The exercise asked at which pressure the volume per atom of AgW3 (P2/m) reached 15.786 Å³, within 0.020 Å³. Calculations with MACE-MPA-0 in MACE 0.3.16 were used to answer it. Runs could be carried out only at 0, 2.5, 5 and 7.5 GPa, so the search was restricted to these settings.

A first run was made at 0 GPa. It gave 16.119 Å³.

At this stage the value was too high. It is known that pressure lowers the volume per atom. The search therefore continued with 2.5 GPa, and the result was 15.947 Å³.

According to a straight line through the two latest points, the target lay near 4.8 GPa. A run at 5 GPa, as close to this as possible, gave 15.790 Å³.

This was within the tolerance of the target, and the search ended after three runs.